Using PBEsol in the unnamed plane-wave code, the work function is calculated for candidates from a set of 12 films with (11-20) faces that contain arsenic, one after another, until one reaches 4.870 eV within 0.080 eV. For each candidate, the mean nearest-neighbour distance has already been calculated. These values are given in the table that follows.

| candidate | crystal structure | film | mean nearest-neighbour distance (Å) |
|---|---|---|---|
| Ba2NiPdAs2(11-20) | – | 9 Å, Ni at the surface | 2.6098 |
| Ni2AsP(11-20) | P-6m2 | 8.7 Å | 2.2547 |
| ZnSnSbAs(11-20) | R3m | 6.4 Å | 2.5469 |
| Ba2CoPdAs2(11-20) | – | 9 Å, Co at the surface | 2.6248 |
| CeNiAs(11-20) | P6_3/mmc | 4.0 Å | 2.4622 |
| TiAs(11-20) | P6_3/mmc | 5.4 Å | 2.4401 |
| BaHfAs2(11-20) | R-3m | 10.0 Å | 2.7769 |
| AsP(11-20) | R3m | 16.3 Å | 2.3479 |
| AlB2AsP2(11-20) | P3m1 | 5.0 Å | 2.0389 |
| RbCd4As3(11-20) | R-3m | 6.7 Å | 2.7599 |
| BaPdAs(11-20) | – | 9 Å, Pd at the surface | 2.7107 |
| Ba2PdPtAs2(11-20) | – | 9 Å, Pt at the surface | 2.6949 |

For films with (11-20) faces that contain arsenic, earlier results show a general trend: where the mean nearest-neighbour distance is larger, the work function is mostly smaller. This trend guides the choice. The calculation for Ba2PdPtAs2(11-20), the first candidate, gives 3.404 eV. Since the result is below the target, a crystal with a smaller mean nearest-neighbour distance is chosen next. This is Ni2AsP(11-20), whose mean nearest-neighbour distance is 2.2547 Å, and its result is 5.060 eV. A straight line fitted to the previous two results reaches the target at a mean nearest-neighbour distance of about 2.3052 Å. Of those not yet calculated, AsP(11-20) (2.3479 Å) comes nearest and yields 4.862 eV. That result is within the tolerance, so this is the crystal that was sought.